Calculations with PET-OMat-S in UPET 0.3.1 were used to find at which pressure the lattice parameter c of LaCrAsO (P4/nmm) came to 8.5159 Å, within 0.0090 Å. Runs were possible only at 0, 1.5, 3 and 4.5 GPa.

The first run, at 0 GPa, gave 8.7402 Å. At this point the result was too high. It is known that pressure usually shortens the lattice parameters, so the search moved to 1.5 GPa. This gave 8.7201 Å. The direction was right, but the target was not yet reached, so 4.5 GPa came next and gave 8.5198 Å. That value was close enough to 8.5159 Å, and the search stopped there, having taken three runs.